The question to be answered is which of 11 crystals of space group Cm has a minimum direct gap of 1.76 eV, within 0.10 eV. The minimum direct gap is calculated for one candidate at a time with HSE06 in the unnamed plane-wave code. The calculations were performed on structures previously relaxed with PBE.

Values of mean atomic mass, already available for all candidates, are listed here.

```
candidate,mean atomic mass (u)
AlGaO3,28.94
SiGe11,68.92
Ag4GeCS6,59.04
CaZn4CdO6,42.50
LaScTa2S8,66.85
SiC11,13.35
Al4SbAs2P,51.31
Zn4CdGeO6,45.21
MgZn3O4,35.56
ZnSnBi2O6,69.80
YScGa2N4,41.17
```

Among crystals of space group Cm, a higher mean atomic mass has mostly been found to go with a smaller minimum direct gap. The choice of candidates is guided accordingly. The first candidate is Zn4CdGeO6, and its minimum direct gap is found to be 2.39 eV. This is too high, so a crystal with a higher mean atomic mass is taken next: Al4SbAs2P, whose mean atomic mass is 51.31 u. It gives 1.69 eV. This crystal meets the target within the tolerance, and no further candidates are examined after two runs.